Searching crystals that contain vanadium for the desired density

This section follows a search through 12 crystals that contain vanadium for a density of 4.129 g/cm³, with a tolerance of 0.300 g/cm³, where each candidate was calculated in turn with SevenNet-0 in SevenNet. The following table gives the known mean atomic mass of each candidate.

| candidate | mean atomic mass (u) |
|---|---|
| Nb3VO8 (Immm) | 38.1 |
| HfVIr6 (Fm-3m) | 172.8 |
| Li2NbVO6 (R3) | 25.4 |
| HfTaVC2 (R3m) | 86.9 |
| V6AlSn (Pm-3) | 56.4 |
| VFeSb (half-Heusler) | 76.2 |
| V4GaTe8 (F-43m) | 99.6 |
| VAl2Mo5 (P-4m2) | 73.1 |
| V2GeC (R3m) | 46.6 |
| Rb2VAsP (Immm) | 65.6 |
| V4GaS8 (F-43m) | 40.8 |
| VW3Si5 (Imm2) | 82.5 |

Since earlier results for crystals that contain vanadium mostly pair a higher mean atomic mass with a higher density, candidates were chosen with this in mind. The first candidate is VFeSb, whose density comes out as 7.691 g/cm³. The value is too high, which points to a crystal with a lower mean atomic mass, and V2GeC, whose mean atomic mass is 46.6 u, yields 6.462 g/cm³. Being too high, the result leads to Li2NbVO6, a candidate with a lower mean atomic mass of 25.4 u. Its calculation gives 4.005 g/cm³. This is the crystal that was sought, and the search ends here.